Determination of the biaxial strain in its plane at which GaSbSe3 (single layer) attains a specified film height

Which biaxial strain in its plane gives GaSbSe3 (single layer) a film height of 8.071 Å, to a tolerance of 0.010 Å? Runs with PET-OMAD-S in UPET 0.3.1 settle the question. Runs can be performed only at 0, +1, +2 and +3 %.

Starting at 0 %, one obtains 8.298 Å.

At the extreme setting used first, the value was too high. This leaves only the settings on one side to be tried. The run at +2 % gives 8.147 Å.

Drawing a straight line through the two latest results gives roughly +3.0 %. The run is made at +3 %, the nearest available, and returns 8.078 Å.

With 8.078 Å at +3 %, the result is within tolerance, and the search ends after three runs.

The following table gives every run, in the sequence in which it was performed.

```
strain (%)  height (Å)
0                8.298
2                8.147
3                8.078
```